## Which of the crystals that contain magnesium meets the formation energy requirement

Among 13 crystals that contain magnesium, the task is to find one with a formation energy of -2.9846 eV/atom, within 0.1000 eV/atom. The formation energy is calculated with PBEsol in SIESTA, one candidate at a time. The following table gives the mean nearest-neighbour distance of the candidates, based on earlier calculations.

| candidate | structure | mean nearest-neighbour distance (Å) |
|---|---|---|
| MgZnF4 | P-42_1m | 2.012 |
| MgPb2SeS2 | P-3m1 | 2.850 |
| MgSnP2 | Ima2 | 2.625 |
| Mg2SeS | C2/c | 2.631 |
| MgZn2Te3 | P3m1 | 2.676 |
| MgZnF4 | Cmmm | 2.014 |
| MgTiPt2 | P4/mmm | 2.725 |
| MgSn2Pb3Te6 | C2/m | 3.106 |
| Mg3Cu3Ag2 | C222 | 2.681 |
| MgGeP2 | I-42d | 2.400 |
| MgNbO3 | cubic perovskite | 2.148 |
| Mg4InSb | R-3m | 2.865 |
| BaMg2Al2 | Cm | 2.919 |

Among crystals that contain magnesium, a larger mean nearest-neighbour distance has mostly gone together with a higher formation energy in earlier results, and the search uses this to choose the next candidate.

The search begins with MgSn2Pb3Te6. Its formation energy is -0.4412 eV/atom. Since the value is too high, the next choice is MgGeP2, with a smaller mean nearest-neighbour distance of 2.400 Å. The result is -0.2638 eV/atom. Against expectation, MgGeP2 lies further from the target. The mean nearest-neighbour distance alone does not decide the outcome, so the search goes on. Since the value is too high, the next choice is MgZnF4 (P-42_1m), with a smaller mean nearest-neighbour distance of 2.012 Å. The result is -3.0335 eV/atom. With this result, the search for a crystal near -2.9846 eV/atom is complete.